Tuning the in-plane stress of WMo3N4 (P-3m1) by biaxial strain in the (0001) plane

The question here is which biaxial strain in the (0001) plane gives WMo3N4 (P-3m1) an in-plane stress of 6.3 GPa, within 1.0 GPa. We calculate the in-plane stress with PBE, using the unnamed plane-wave code. Only the settings -2, -1, +1 and +2 % are open to us for calculations.

The first run, at +2 %, gives 12.8 GPa. So far the result is too high. We know that more stretching needs more tensile stress. This points to -1 %, which yields -7.3 GPa. A straight line through the last two runs reaches the target at about +1.0 %. The nearest available setting is +1 %, which gives 6.7 GPa. The search stops here, with three runs in total, because this value matches 6.3 GPa closely enough.